**Finding a crystal with a target work function among films with (111) faces**

Out of 11 films with (111) faces, which has a work function of 4.764 eV, within 0.070 eV? I computed candidates one after another with PBEsol in the unnamed plane-wave code. Previous calculations provide the mean nearest-neighbour distance for each candidate, listed below.

```
candidate,crystal structure,film,mean nearest-neighbour distance (Å)
Rb2OsBr6(111),Fm-3m,11.9 Å,2.718
Ni3Cu(111),Cu3Au type,8.1 Å,2.434
Ti2Co3Pt3(111),–,"8 Å, Pt at the surface",2.463
YSn3(111),Cu3Au type,5.4 Å,3.248
AlFe3(111),Cu3Au type,6.2 Å,2.474
Au2Ru3(111),–,"11 Å, Au at the surface",2.632
LaGdPt6(111),–,"9 Å, La at the surface",2.827
CeAl3(111),Cu3Au type,9.9 Å,2.886
Ga2Au(111),antifluorite,3.5 Å,2.552
TiGa3(111),Cu3Au type,6.8 Å,2.715
PdRu3(111),Cu3Au type,4.4 Å,2.550
```

Earlier results for films with (111) faces show that a larger mean nearest-neighbour distance mostly goes with a smaller work function, which guides the choice here.

First candidate Ti2Co3Pt3(111), result 5.400 eV. Since the value is too high, the next candidate is TiGa3(111), whose mean nearest-neighbour distance is larger (2.715 Å). Result: 4.515 eV. A straight line through the last two results puts the target at a mean nearest-neighbour distance of about 2.644 Å. Closest among those left is Au2Ru3(111) (2.632 Å), which gives 5.300 eV. The search stops here with no candidate found. Both the data so far and the guiding rule point to a mean nearest-neighbour distance between 2.632 Å and 2.715 Å. No untried crystal has one in that range. The closest after three runs was the value for TiGa3(111), 4.515 eV.